Which of the 10 crystals that contain magnesium has a maximum zone-centre phonon frequency without LO shift of 484 cm⁻¹, to within 10 cm⁻¹? Calculations with PBE in VASP answer this, taking one candidate at a time. For each candidate, the volume per atom is available from earlier calculations. The values are these:

| candidate | volume per atom (Å³) |
|---|---|
| MgAgF3 (cubic perovskite) | 12.6 |
| MgTiB2O6 (R-3) | 9.4 |
| CaMgF4 (Cmmm) | 13.8 |
| MgGeP2 (I-42d) | 22.5 |
| Mg3ZnO4 (P4/mmm) | 9.7 |
| MgGeSeS (R3m) | 20.8 |
| Li2Mg (cubic Laves) | 19.8 |
| MgIn (WC type) | 24.3 |
| MgScSe2I (I-4m2) | 30.2 |
| Mg2ZnN2 (P-3m1) | 11.6 |

In earlier results for crystals that contain magnesium, the maximum zone-centre phonon frequency without LO shift mostly falls as the volume per atom rises: a larger volume per atom goes with a lower maximum zone-centre phonon frequency without LO shift. The candidates are chosen accordingly. Calculation begins with CaMgF4, which gives 460 cm⁻¹. The value is below the target, which calls for a smaller volume per atom. MgAgF3, at 12.6 Å³, gives 493 cm⁻¹. This is the crystal sought. The search is complete after two runs.